My aim was a crystal with a work function of 4.14 eV, within 0.04 eV, chosen from 15 films that contain silicon. I calculated each candidate's work function in turn with PBEsol in GPAW 26.7.0.

Before choosing, it helps to look at the mean nearest-neighbour distance of the candidates, which earlier calculations have already supplied. The table below gathers them.

| candidate | crystal structure | film | mean nearest-neighbour distance (Å) |
|---|---|---|---|
| CoNiSiGe(110) | Pmm2 | 8.9 Å | 2.32 |
| MnCoSi(010) | Pnma | 7.2 Å | 2.31 |
| HfTaSi2(11-20) | R-3m | 7.3 Å | 2.53 |
| TiCoSiGe(100) | Pmn2_1 | 7.6 Å | 2.37 |
| Ba2SiGe(010) | Amm2 | 10.0 Å | 2.90 |
| Si2C(11-20) | P3m1 | 9.6 Å | 1.94 |
| MoSi2(0001) | P6_222 | 11.0 Å | 2.50 |
| TaSiAs(100) | P4/nmm | 7.0 Å | 2.56 |
| MoSi2C3(010) | Imm2 | 4.8 Å | 1.82 |
| Ti2SiGe3(001) | P2/c | 6.5 Å | 2.59 |
| Si6GeC(010) | Cm | 9.1 Å | 2.12 |
| Zr3Ru2MoSi3(010) | Amm2 | 5.9 Å | 2.54 |
| TiSiGe(001) | C2/c | 4.3 Å | 2.50 |
| ScCo2Si2(100) | I4/mmm | 7.5 Å | 2.33 |
| NiRuSiGe(001) | P2_1 | 13.9 Å | 2.36 |

For films that contain silicon, earlier results show a clear tendency: a larger mean nearest-neighbour distance mostly comes with a smaller work function. I let this guide the choice.

1. The first candidate is Ba2SiGe(010), and its work function comes out as 2.73 eV.
2. The value is too low, so the next candidate has a smaller mean nearest-neighbour distance: MnCoSi(010), at 2.31 Å, giving 4.78 eV.
3. That is too high, so next comes a crystal with a larger mean nearest-neighbour distance: TaSiAs(100), with 2.56 Å. It gives 4.58 eV.
4. The value is too high, so the next candidate has a larger mean nearest-neighbour distance: Ti2SiGe3(001), at 2.59 Å, giving 4.11 eV.

That meets the target of 4.14 eV, so this crystal is the one.